## Finding a crystal with a target density of states near the Fermi level among films with (11-20) faces

This search asks which of 15 films with (11-20) faces reaches a density of states near the Fermi level of 0.38 states/eV per atom, with a tolerance of 0.04 states/eV per atom. The calculations use PBEsol in GPAW and treat the candidates one by one. Earlier calculations have already provided the mean nearest-neighbour distance for every candidate, as shown in the table below.

```
candidate           crystal structure                    film  mean nearest-neighbour distance (Å)
AlCu(11-20)                   WC type                   6.9 Å                               2.4786
Ga3InC3(11-20)                  P-6m2                   8.6 Å                               2.0039
Mg2Al3B10(11-20)                    –  8 Å, Mg at the surface                               1.8851
ScHfSi(11-20)                P6_3/mmc                   4.7 Å                               2.8276
TaN(11-20)                    WC type                   8.8 Å                               2.1455
TiNbC2(11-20)                    R-3m                   6.2 Å                               2.0737
Fe2TeSe(11-20)                  P-6m2                   7.8 Å                               2.4099
Si2GeSnC2(11-20)                 P3m1                   5.2 Å                               1.9571
Si4Ge2SnC3(11-20)                P3m1                   5.2 Å                               1.9796
SrAl2Si2(11-20)                 P-3m1                   6.3 Å                               2.6092
Sc5In5As4N6(11-20)                  –  8 Å, As at the surface                               2.2750
ScTaC2(11-20)                    R-3m                   6.3 Å                               2.0934
TiAl(11-20)                   WC type                   5.7 Å                               2.6869
TaVC(11-20)                      P3m1                   6.0 Å                               2.0152
In2AsP(11-20)                    R-3m                   5.9 Å                               2.7045
```

Earlier work on films with (11-20) faces shows a trend that helps here, since a larger mean nearest-neighbour distance tends to come with a higher density of states near the Fermi level. Following this trend, we can pick the next candidate more sensibly.

1. The first candidate is Fe2TeSe(11-20), and the calculation gives a density of states near the Fermi level of 1.13 states/eV per atom.
2. The result is too high. Following our rule, we turn to Mg2Al3B10(11-20), which has a smaller mean nearest-neighbour distance of 1.8851 Å, and obtain 0.21 states/eV per atom.
3. From a linear estimate based on the last two results, the target lies at a mean nearest-neighbour distance of about 1.9821 Å. Among those left, Si4Ge2SnC3(11-20) is nearest (1.9796 Å) and gives 0.28 states/eV per atom.
4. Estimate by straight line: mean nearest-neighbour distance ≈ 2.1146 Å. Next ScTaC2(11-20) (2.0934 Å): 0.20 states/eV per atom.
5. For ScTaC2(11-20) the rule of thumb fails, since the value moved away from the target. We keep in mind that the mean nearest-neighbour distance is not all that counts and continue. Since the result is too low, the next candidate should have a larger mean nearest-neighbour distance. Sc5In5As4N6(11-20), at 2.2750 Å, gives 0.37 states/eV per atom.

That is close enough to 0.38 states/eV per atom, which makes this crystal the one we wanted. We needed five runs to find it.